Our goal is a crystal with an effective hole mass of 0.16 mₑ, within 0.02 mₑ, chosen from 9 crystals that contain gallium. The calculations use TASK in VASP, and we run them for one candidate at a time. Before these calculations, the crystal structures had been relaxed with r2SCAN.

For each candidate, the minimum direct gap is already known from earlier calculations. The table that follows lists them.

```
candidate           minimum direct gap (eV)
AlGa3Sb2As2 (Cmm2)                     1.00
AlGa4P5 (I-4m2)                        2.35
ScGa5N6 (P-4m2)                        2.96
Ga2BP3 (I-4m2)                         1.20
GaB2P3 (P3m1)                          1.82
GaB2SbAs2 (P3m1)                       0.72
Ti2GaPt2Sb (I-42d)                     1.06
Ga7As3P4 (R3m)                         1.85
SrGaBO4 (Pnma)                         6.02
```

When we choose among the candidates, a pattern from earlier results helps. In crystals that contain gallium, those with a larger minimum direct gap mostly also have a larger effective hole mass. To begin, we calculate ScGa5N6 and obtain an effective hole mass of 0.69 mₑ. The result is above the target. Moving to a smaller minimum direct gap leads to GaB2P3, whose minimum direct gap is 1.82 eV. The calculation gives 0.26 mₑ. Since the value exceeds the target, the next candidate should have a smaller minimum direct gap. The calculation for Ga2BP3, whose minimum direct gap is 1.20 eV, gives 0.24 mₑ. To bring the value down, a crystal with a smaller minimum direct gap is needed. AlGa3Sb2As2, with a minimum direct gap of 1.00 eV, gives 0.15 mₑ. This time the result is 0.15 mₑ for AlGa3Sb2As2, and that meets the target. In total we needed four runs.